Among 8 crystals that contain gallium, we look for one with a density within 0.20 g/cm³ of 4.91 g/cm³. Calculations with PET-OMAD-S in UPET 0.3.1 are run for one candidate at a time.

Each candidate's mean atomic mass is already available, as the table shows.

```
candidate            mean atomic mass (u)
Ga2In5Sb7 (R3m)                    111.85
TiGaN2 (P4/mmm)                     36.40
Sc3Ta3AlGaN2 (Amm2)                 80.24
Zn3GaAs2P (P-6m2)                   63.81
AlGaAsP (Pm)                        50.65
TaGa (P6_3/mmc)                    125.34
Al2GaP3 (C222_1)                    36.10
Sc3GaInN5 (R3m)                     38.94
```

In crystals that contain gallium, as earlier results show, the density is mostly higher where the mean atomic mass is higher. This points to which candidate to take.

The search starts with AlGaAsP, which gives 3.91 g/cm³.

To bring the value up, we pick a crystal whose mean atomic mass is higher: Sc3Ta3AlGaN2, at 80.24 u. The result is 8.75 g/cm³.

From a straight line through the two latest results, we expect the target near a mean atomic mass of 56.76 u. The nearest remaining candidate is Zn3GaAs2P, with 63.81 u, which gives 5.44 g/cm³.

We can now state the result of the search. Based on what has been computed and on the rule that directed the choices, the mean atomic mass we are looking for lies between 50.65 u and 63.81 u. No untried candidate falls within these limits. The closest result remains that of Zn3GaAs2P, at 5.44 g/cm³.